For CaAgAs (P-62m), the biaxial strain in the (0001) plane is varied until the volume per atom comes within 0.05 Å³ of 22.30 Å³, with each setting calculated in VASP 6.6.1 at the PBE level. Runs are possible at the following settings only: -1.6, -0.8, 0, +0.8 and +1.6 %.

A first calculation at 0 % yields 21.82 Å³. So far the result is too low. It is known that stretching a crystal usually gives it more volume. The search is therefore moved to +1.6 %, and 22.28 Å³ is obtained. The search therefore ends, the target of 22.30 Å³ having been reached within the tolerance after two runs.